The target is a volume per atom of 13.95 Å³ for CaMnFeP2 (I-4m2), with a tolerance of 0.03 Å³. The biaxial strain in the (001) plane is varied, and each setting is calculated with WC in SIESTA 5.4.2. Only the values -2, -1, 0, +1 and +2 % can be sampled in the calculations.

We start at +1 %. The result is 14.39 Å³.

The last value was too high. It is known that stretching a crystal usually gives it more volume. This points to -1 % as the next setting. The run gave 14.10 Å³.

The last two runs, joined by a straight line, point to about -2.0 %. At -2 %, the nearest available setting, the result is 13.97 Å³.

This is within the tolerance of the target. The search ends here.